Bi4AsIO4 (C2/m): strain along [001] under uniaxial stress required for a specified uniaxial stress

The uniaxial stress of Bi4AsIO4 (C2/m) depends on the strain along [001] under uniaxial stress, and PBEsol runs in the unnamed plane-wave code are used to find where it reaches −0.63 GPa, within 0.10 GPa. Calculations can be performed at -1.5, -0.75, +0.75 and +1.5 % only.

The initial run is made at −1.5 % and gives −1.30 GPa. −0.75 % is chosen next because the value is too low and more stretching needs more tensile stress. The calculation returns −0.63 GPa. This is within the tolerance of the target, and the search ends after two runs.